### Adjustment of the mean nearest-neighbour distance of SiGeSn2 (P-4m2) by variation of the pressure

This page records a search for the pressure that gives SiGeSn2 (P-4m2) a mean nearest-neighbour distance of 2.5095 Å, within 0.0030 Å. All runs were made with LDA in CP2K 2026.2. Runs can be performed at the following settings only: 0, 1.5, 3, 4.5 and 6 GPa.

At 3 GPa, a value of 2.5386 Å is found in the first run.

Because pressure usually brings the atoms closer together, a value that is too high indicates on which side the next setting should lie. The setting 6 GPa was taken and yielded 2.5076 Å. This result is accepted, as it falls within the tolerance of the target. The search required two runs.